The question is which biaxial strain in the (110) plane brings the strain normal to the plane of Ba6SiGeO10 (I-42m) to 0.9 % within 0.1 %. I calculate this with PBEsol in GPAW. I could only run the calculations at -1, -0.5, +0.5 and +1 %.

The run at +0.5 % comes first and gives -0.4 %.

Because a crystal that is stretched in a plane usually gets thinner across it and the current value is too low, the next setting to try is -1 %. It gives 0.9 %.

This is within the tolerance, so I stopped after two runs.